The question for Zn4CdTe5 (Cm) is at which share of Zn replaced by Mg its mean nearest-neighbour distance reaches 2.79 Å, within 0.01 Å. We answer it with SevenNet-l3i5 calculations in SevenNet. The calculations can be done at 0, 12.5, 62.5, 87.5 and 100 % and at no other settings.

Our first calculation was done at 100 %. It gives 2.82 Å.

The first run already used the setting at the end of the range, and its value came out too high. Only settings on one side remain, so the next run used 62.5 %, which gave 2.76 Å.

A straight line through the last two runs reaches the target at about 81 %. The nearest setting available is 87.5 %, and it gives 2.80 Å.

This result is inside the tolerance, so the search is complete.